Aim: find among 9 films that contain iron one whose net spin moment per atom is 0.73 μB, within 0.05 μB. Candidates are run one by one with PBE+rVV10L in VASP. The crystal structures had been relaxed beforehand with PBE. The density of states near the Fermi level of each candidate is known from earlier calculations:

| candidate | crystal structure | film | DOS within 0.2 eV of the Fermi level (states/eV per atom) |
|---|---|---|---|
| AlFe(110) | CsCl type | 8.1 Å | 0.94 |
| Fe2RuOs(110) | – | 8 Å, Os at the surface | 1.32 |
| Fe2RhRu(110) | – | 8 Å, Rh at the surface | 1.49 |
| CrFeBP(100) | Pmn2_1 | 6.8 Å | 0.69 |
| Mn3Al5Fe2Ge5(100) | – | 10 Å, Fe at the surface | 0.54 |
| Fe2Co3Pt(100) | – | 8 Å, Pt at the surface | 1.07 |
| Fe2NiRu(110) | – | 8 Å, Ni at the surface | 1.25 |
| FeCo(100) | – | 8 Å, Fe at the surface | 1.08 |
| FeRu(110) | – | 8 Å, Ru at the surface | 1.52 |

For films that contain iron, earlier data show a larger net spin moment per atom mostly accompanying a higher density of states near the Fermi level. That trend informs which candidate comes next.

Starting with FeCo(100): 2.25 μB. Too high. Moving to a lower density of states near the Fermi level, we try Mn3Al5Fe2Ge5(100) (0.54 states/eV per atom), which gives 0.69 μB. That matches the target of 0.73 μB. Search closed after two runs.